## Pressure required for a target lattice parameter c of AlBN2 (Pmm2)

At which pressure does the lattice parameter c of AlBN2 (Pmm2) reach 5.0106 Å, within 0.0006 Å? Calculations with rev-vdW-DF2 in VASP 6.6.1 answer this. Calculations are available only at 0, 2, 4, 6 and 8 GPa.

A first run at 0 GPa yields 5.0163 Å. With the value too high and given that pressure usually shortens the lattice parameters, the next run uses 4 GPa. It gives 5.0109 Å. The result is within the tolerance, so the search stops here, after two runs.